## Finding the biaxial strain in the (0001) plane at which LaN3O6 (R3m) reaches a given volume per atom

Using PBEsol in the unnamed code, we search for the biaxial strain in the (0001) plane at which the volume per atom of LaN3O6 (R3m) lies within 0.03 Å³ of 12.95 Å³. The setting cannot be varied freely here, because results can be obtained at -3.6, -2.4, -1.2 and 0 % and at no other values.

At 0 %, the starting point, the result is 13.15 Å³.

At this stage the value is too high. It is known that stretching a crystal usually gives it more volume, and so the setting -1.2 % should bring the value closer to the target. The run gives 12.97 Å³. That is close enough to 12.95 Å³ to meet the tolerance, and the search is therefore finished.